For ZrWN2 (P4/mmm), the pressure is sought at which the density equals 11.43 g/cm³ within a tolerance of 0.01 g/cm³. The calculations use PBE in VASP. At settings other than 0, 1.5, 3 and 4.5 GPa, no runs could be done.

A first run is made at 0 GPa. It gives 11.30 g/cm³. The current result is too low, and pressure raises the density. This fixes the side on which the next setting is chosen. At 1.5 GPa the calculation gives 11.35 g/cm³. A straight line fitted through the two latest points meets the target near 3.9 GPa. The closest setting available, 4.5 GPa, yields 11.46 g/cm³. A linear estimate from the last two results places the target near 3.7 GPa. The run is made at 3 GPa, the closest available setting, and yields 11.41 g/cm³. No available setting meets the tolerance. The target of 11.43 g/cm³ lies between the results for the neighbouring settings 3 GPa and 4.5 GPa, of which 3 GPa comes closer, at 11.41 g/cm³. A straight line through the two results reaches the target near 3.6 GPa.